Screening crystals of three elements for a target maximum zone-centre phonon frequency without LO shift

One candidate at a time, PET-OMAD-S calculations in UPET 0.3.1 give the maximum zone-centre phonon frequency without LO shift of 13 crystals of three elements, until one reaches 174.2 cm⁻¹ within 20.0 cm⁻¹. Earlier calculations give the volume per atom of each candidate, listed below.

```
candidate,volume per atom (Å³)
VGaO4 (I-4m2),10.908
TaNbRh6 (P4/mmm),14.195
ZnCd2Te3 (I-4m2),32.086
ScInO3 (P6_3/mmc),12.737
Ga2SbN (P-4m2),18.647
AuPdSn (I4/mmm),18.444
LiZnPt6 (P4/mmm),14.242
Ga6PN5 (P3m1),12.567
AlMoN2 (R-3m),8.971
NbWO4 (Cmmm),11.326
Li2GaRh (F-43m),12.904
Cs4HgP2 (R-3m),42.888
ZnWS4 (P2/c),20.841
```

Among crystals of three elements, a larger volume per atom mostly goes with a lower maximum zone-centre phonon frequency without LO shift, according to earlier results. This guides the choice of candidates.

1. The search starts with Ga2SbN, which gives 438.9 cm⁻¹.
2. With the value too high, ZnCd2Te3 follows, with a larger volume per atom of 32.086 Å³. It yields 177.1 cm⁻¹.

With this value inside the tolerance, the crystal is the one sought, and the workflow finishes after two runs.